This section searches for the biaxial strain in the (001) plane that brings the density of AlP (zinc blende) to 2.39 g/cm³, within 0.01 g/cm³. All runs use PBEsol in VASP 6.6.1. Only the settings -2, -1, 0, +1 and +2 % are open to us for calculations.

The first run, at 0 %, gives 2.35 g/cm³. So far the result is too low. We know that stretching a crystal usually lowers its density. This points to −2 %, which yields 2.40 g/cm³. This meets the target of 2.39 g/cm³ within the tolerance, and the search finishes after two runs. Interpolation between the runs places the exact value of 2.39 g/cm³ at about −1.60 %.